We look for the thickness of a film with (10-10) faces that brings the ionisation energy of CsRbCl2 (P-3m1) to 7.277 eV, within 0.003 eV, using HSE06@PBE calculations in GPAW 26.7.0. A prior relaxation with PBEsol fixes the crystal structures used here. Each candidate setting must come from this list: 4, 8, 12 and 16 Å.

We start at 16 Å and obtain 7.289 eV. The search starts at an extreme setting, and the value there is too high. That leaves only one direction to go. Setting 8 Å comes next and yields 7.272 eV. Since the runs at 8 Å and 16 Å bracket the target, the next one goes to 12 Å, which yields 7.279 eV. At 12 Å, the result of 7.279 eV lies within the tolerance, and the search ends after three runs.